At which pressure does the mean nearest-neighbour distance of Fe2Co2Ni (C2/m) reach 2.433 Å, within 0.002 Å? Calculations with PBE in VASP answer this. The settings available for runs are 0, 2.5, 5 and 10 GPa, and no others.

We start at 2.5 GPa. The result is 2.459 Å. The current value is too high. The next setting follows from physics, because pressure usually brings the atoms closer together. We choose 5 GPa. It yields 2.450 Å. By a linear estimate, the target lies at about 9.7 GPa. The next run is at 10 GPa, the nearest available setting. It yields 2.434 Å. This is within the tolerance of the target, 2.433 Å. The search ends here, after three runs.